## Tuning the mean nearest-neighbour distance of Si3N4 (P6_3/m) by pressure

Target: a mean nearest-neighbour distance of 1.7317 Å (within 0.0010 Å) for Si3N4 (P6_3/m). The pressure is varied and each setting is calculated with PBE in the unnamed plane-wave code. The answer is limited to the computed settings, which are 0, 3, 6 and 9 GPa.

Starting at 9 GPa, the run gives 1.7251 Å. So far the value is too low. It is known that pressure usually brings the atoms closer together. Accordingly 6 GPa is tried next and yields 1.7315 Å. This satisfies the tolerance. No more settings are tried.